Effect of thickness of a film with (010) faces on the minimum direct gap of MgCd3Se2S2 (Cm)

The thickness of a film with (010) faces is varied until the calculated minimum direct gap of MgCd3Se2S2 (Cm) comes within 0.03 eV of 1.73 eV. All runs use PBEsol in VASP 6.6.1. The setting can take only the values 4.2, 6.3, 8.4 and 10.5 Å, and no others are available for calculation.

The first run, at 4.2 Å, gives 2.29 eV. At the limit of the range the value obtained was higher than required. The search therefore moves inward to 6.3 Å, for which the calculation gives 1.90 eV. The direction was correct, though the step was too small. At 8.4 Å, further along, the result is 1.84 eV. The previous step fell short of the target in the correct direction. A run further on, at 10.5 Å, yields 1.72 eV. As this is within the tolerance of the target value, no further runs were made. The search required four runs.